I wanted to find out which of 15 crystals of space group R-3m had a Fermi velocity of 5.75 ×10⁵ m/s, within 0.30 ×10⁵ m/s. The candidates were calculated one at a time with PBE in GPAW 26.7.0. For the geometry, structures that had previously been relaxed with PBEsol were used. For all candidates, the mean atomic mass was already available, as shown in the table.

| candidate | mean atomic mass (u) |
|---|---|
| TiTaSi2 | 71 |
| TiNbSi2 | 49 |
| CdNiTe2 | 107 |
| GaAlSb2 | 85 |
| GaSb | 96 |
| TiVSi2 | 39 |
| TaSiB2 | 58 |
| Mn2TeO | 63 |
| LiNiO2 | 24 |
| NiPd | 83 |
| NiCu | 61 |
| In2PCl | 74 |
| ZrCu | 77 |
| TiSnN2 | 49 |
| CoCu | 61 |

Earlier results for crystals of space group R-3m showed that those with a higher mean atomic mass mostly had a higher Fermi velocity, and this was used to guide the choice of candidates. The first calculation was for CoCu, and the result was 3.58 ×10⁵ m/s. To bring the value up, a candidate with a higher mean atomic mass was needed. The choice was In2PCl, at 74 u, and its result was 5.70 ×10⁵ m/s. The result was within the tolerance, so this crystal was the one looked for.